The strain along [100] under uniaxial stress at which NbW2Si6 (C222) attains a chosen mean nearest-neighbour distance

For NbW2Si6 (C222), we searched for the strain along [100] under uniaxial stress that brings the mean nearest-neighbour distance to 2.5450 Å, allowing a deviation of 0.0006 Å, using r2SCAN as implemented in the unnamed code. Runs are available at 0, +1, +2 and +3 % and at no other settings.

At 0 %, the starting point, the result is 2.5460 Å. Because the first run was already at a limit of the range and came out too high, the remaining choices all fall on one side. +2 % was next in line and produced 2.5406 Å.

The runs at 0 % and +2 % bracket the target. At +1 %, in between them, we obtain 2.5432 Å. None of the settings gives a result within the tolerance. The target, 2.5450 Å, falls between the results for 0 % and +1 %, which sit next to each other in the list. Of these, 0 % comes closer, with 2.5460 Å, while a straight-line estimate between the two gives about +0.4 %.